For Ba2SrTi3O9 (Cmmm), the aim is a strain normal to the plane of -1.450 %, within 0.200 %, by adjusting the biaxial strain in the (001) plane. Each run is calculated with MACE-MPA-0 in MACE 0.3.16. No settings other than -2, -1, +1 and +2 % were accessible to the calculations.

At -2 %, the first run yields 1.631 %. It is known that a crystal that is stretched in a plane usually gets thinner across it. As the current value is too high, the next run uses +1 % and gives -0.744 %. A linear estimate from the last two runs puts the target near +1.9 %. The closest setting available is +2 %, which gives -1.436 %. This lies within the tolerance, and the search ends after three runs.